Determination of the biaxial strain in the (110) plane at which LiCl (rock salt) attains a specified band gap

The question considered is which biaxial strain in the (110) plane brings the band gap of LiCl (rock salt) to 6.21 eV, with a tolerance of 0.01 eV. It is answered by PBEsol calculations in Quantum ESPRESSO 7.5. Calculations are available only at the following settings: -2, -1, 0, +1 and +2 %.

Starting at 0 %, the value obtained is 6.35 eV. Being too high, the result calls for a second run. With no direction known from one run, +1 % is chosen, giving 6.22 eV. The search therefore ends, having required two runs in total.